Searching crystals that contain antimony for a given density of states near the Fermi level

The goal: among 8 crystals that contain antimony, find a density of states near the Fermi level of 0.12 states/eV per atom. Within 0.01 states/eV per atom is fine. The density of states near the Fermi level comes from r2SCAN+rVV10, run in VASP, candidate by candidate. One thing to know: the crystal structures came from an earlier relaxation with r2SCAN+D3(BJ).

We don't have to calculate the mean atomic mass. It's already known for every candidate:

```
candidate          mean atomic mass (u)
GaSbTe2Se (R3m)                   105.1
In3SbTe6 (R3m)                    123.2
InB2SbN2 (P3m1)                    47.7
GaBiSb2Te6 (R3m)                  128.8
VSbS4 (P2/m)                       50.2
AlBiSb2Te6 (R3m)                  124.5
VSb2S6 (R3)                        54.1
SiGeSb2Cl2 (Pmm2)                  69.2
```

For crystals that contain antimony, a higher mean atomic mass mostly goes with a lower density of states near the Fermi level. That is what earlier results show. So it guides our choice.

First candidate: VSbS4. Result: 0.38 states/eV per atom. Too high. So next we want a higher mean atomic mass. That's In3SbTe6, at 123.2 u. It gives 0.20 states/eV per atom. That's above the target. We go for a higher mean atomic mass: GaBiSb2Te6, with 128.8 u. Result: 0.12 states/eV per atom. So this is the crystal we were looking for.